The task is to find, among 15 crystals that contain gallium, a crystal whose formation energy is -2.085 eV/atom. A deviation of 0.090 eV/atom is allowed. The calculations use PBE+U in VASP, one crystal after another. The mean atomic mass of each candidate is already known. It is listed below.

| candidate | structure | mean atomic mass (u) |
|---|---|---|
| Ba2VGaO6 | Fm-3m | 49.13 |
| Cr2Ga2Sb2O9 | Pbam | 42.06 |
| GaInCo2O5 | P6_3/mmc | 42.49 |
| Gd3ZnGaS7 | P6_3 | 69.27 |
| GdGaSb2 | P6/mmm | 117.62 |
| RbMnGaF6 | Imma | 36.01 |
| Cr3GaCu2O8 | R-3m | 34.34 |
| GdGa2Au2 | P4/nmm | 138.13 |
| Eu5Zn2Ga7 | Cmcm | 98.47 |
| Gd2Al5Ga | Cmcm | 64.89 |
| Gd3ZnGa8Ag2 | Immm | 93.62 |
| Li4Mn3GaO8 | C2 | 24.39 |
| Eu2Y4Ga17Ag5 | C2/m | 85.15 |
| Gd2Ga7Fe | P4mm | 85.84 |
| Gd2Ga2Ge5 | C2/m | 90.79 |

Earlier results for crystals that contain gallium show that those with a higher mean atomic mass mostly have a higher formation energy. We use this to choose the next candidate. First we calculate RbMnGaF6. This gives -3.027 eV/atom. We are too low. A crystal with a higher mean atomic mass should help. Gd3ZnGaS7 has 69.27 u and gives -1.812 eV/atom. By a linear estimate, the target needs a mean atomic mass of about 61.80 u. The nearest crystal left is Gd2Al5Ga, with 64.89 u. Its value is -0.364 eV/atom. The value for Gd2Al5Ga went away from the target. The mean atomic mass is clearly not the only factor. The search continues. We are too high. A crystal with a lower mean atomic mass should help. Cr2Ga2Sb2O9 has 42.06 u and gives -2.138 eV/atom. This is the crystal sought. We found it after four runs.